The question is which of 8 crystals that contain iodine has a band gap of 0.50 eV, within 0.05 eV. The band gap is calculated with PBEsol+D3 in GPAW, one candidate after the other.

The following table gives the known mean nearest-neighbour distance of the candidates. All values are from earlier calculations.

```
candidate                  mean nearest-neighbour distance (Å)
Mg2AsI (R3m)                                            2.5904
Cs2CdPbI6 (Fm-3m)                                       3.2055
Hg2AsI (R3m)                                            2.6605
CsCdI2Br (Pmmm)                                         3.0635
CsKICl (P4/mmm)                                         3.4225
CuSbI4 (P2/m)                                           2.8402
CsPbI3 (cubic perovskite)                               3.3554
Cd2AsI (R3m)                                            2.6389
```

Among crystals that contain iodine, a larger mean nearest-neighbour distance mostly goes with a larger band gap. Earlier results show this, and the search uses it.

The search begins with CsPbI3, which gives 1.04 eV. Too high. We pick a candidate with a smaller mean nearest-neighbour distance, CsCdI2Br (3.0635 Å). The result is 1.33 eV. The result for CsCdI2Br moved away from the target, against the rule of thumb. So mean nearest-neighbour distance is not all that counts. The search goes on. As the result exceeds the target, the next candidate should have a smaller mean nearest-neighbour distance. CuSbI4, at 2.8402 Å, is chosen and yields 0.47 eV. This is the crystal the search looked for.